# Screening crystals of space group P-3m1 for a specified minimum direct gap

Which of 13 crystals of space group P-3m1 has a minimum direct gap of 4.374 eV, within 0.060 eV? The minimum direct gap is calculated for one candidate at a time with PBE0 in VASP. All calculations start from structures previously relaxed with PBEsol.

The following table gives the known mean atomic mass of every candidate.

| candidate | mean atomic mass (u) |
|---|---|
| Cs2ScCuCl6 | 59 |
| La2SeO2 | 78 |
| Cs2AlCuCl6 | 57 |
| K2BaS2 | 56 |
| Cs2GaCuCl6 | 61 |
| ScGaCu2O4 | 38 |
| Li2SnN2 | 32 |
| Sc2GaInO6 | 37 |
| ScAgSe2 | 78 |
| AlGa2InO6 | 38 |
| Cs2InCuCl6 | 66 |
| AlGaAg2O4 | 47 |
| ScAl2InO6 | 31 |

Trend from earlier results, limited to crystals of space group P-3m1: higher mean atomic mass, mostly smaller minimum direct gap. Candidates are picked accordingly.

The search starts with Cs2AlCuCl6, which gives 4.874 eV.

To bring the value down, Cs2InCuCl6 is taken next, with a higher mean atomic mass of 66 u. It gives 3.720 eV.

A straight line through the last two results puts the target at a mean atomic mass of about 61 u. Of the remaining candidates, Cs2GaCuCl6 comes nearest, with 61 u. It gives 3.472 eV.

The result for Cs2GaCuCl6 moved away from the target, against the rule of thumb. Mean atomic mass alone does not decide the outcome. The search continues. Since the value is below the target, a candidate with a lower mean atomic mass follows: Cs2ScCuCl6, at 59 u. Result: 4.359 eV.

It matches the target of 4.374 eV. Search complete after four runs.